The question here is at which strain along [001] under uniaxial stress the uniaxial stress of Zr3HfTiN5 (Cm) reaches -3.563 GPa, within 0.800 GPa. Calculations with PBEsol in Quantum ESPRESSO 7.5 are used to answer it. Only the settings -2.4, -1.2, +1.2 and +2.4 % can be used for the calculations.

The first run, at -2.4 %, gives -7.977 GPa.
With the result too low, the choice of the next setting follows from the fact that more stretching needs more tensile stress. Running -1.2 % gives -3.960 GPa.
That result is close enough to -3.563 GPa, and the search stops.